### Setting the volume per atom of ZrTi2Cr2N5 (R3m) by varying the strain along [0001] under uniaxial stress

The question is which strain along [0001] under uniaxial stress gives ZrTi2Cr2N5 (R3m) a volume per atom of 9.80 Å³, with a tolerance of 0.01 Å³. PET-OMat-S calculations in UPET 0.3.1 settle it. Runs are restricted to 0, +1, +2 and +3 %, and the search is confined to these settings.

The search begins at +3 %, with a result of 9.91 Å³. It is known that stretching a crystal usually gives it more volume. Because the current value is too high, the next run used +1 % and obtained 9.80 Å³. Since the result is within the tolerance, the search ends.